At which biaxial strain in the (11-20) plane does the minimum direct gap of ScInN2 (R-3m) reach 3.27 eV, within 0.05 eV? Calculations with HSE06+SOC in the unnamed plane-wave code can answer this. A separate method, PBEsol, was used earlier to relax the crystal structures. Runs were possible at a fixed set of settings only. These were 0, +1, +2 and +3 %.

We start at 0 %. The result is 3.77 eV. With +1 %, the value is 3.60 eV. This setting comes next because the first run, at one end of the range, gave a value that was too high. Only one side was left to try. Fitting a straight line to the last two runs gives about +2.9 %. So the next run is at +3 %. It gives 3.15 eV. A linear estimate puts the target at roughly +2.5 %. We try +2 %, the nearest setting, and get 3.38 eV. Between +2 % and +3 % there are no other settings to try. Their results fall on either side of 3.27 eV, but neither is close enough. The nearer one is +2 %, which gives 3.38 eV. A straight line between the two results crosses the target at about +2.5 %.